For BaTiO3 (cubic perovskite), the biaxial strain in the (001) plane is sought at which the density equals 6.21 g/cm³ within a tolerance of 0.01 g/cm³. The calculations are done with PBEsol in Quantum ESPRESSO. Only the settings -2.4, -1.6, -0.8 and 0 % are available for the runs.

The first run, at 0 %, gives 6.15 g/cm³. The result so far is too low, and since stretching a crystal usually lowers its density, the setting -1.6 % is the appropriate next step. It gives 6.28 g/cm³.

A linear estimate from the last two results places the target at about -0.74 %. The closest setting available, -0.8 %, gives 6.21 g/cm³. This result is acceptable within the tolerance, which ends the search.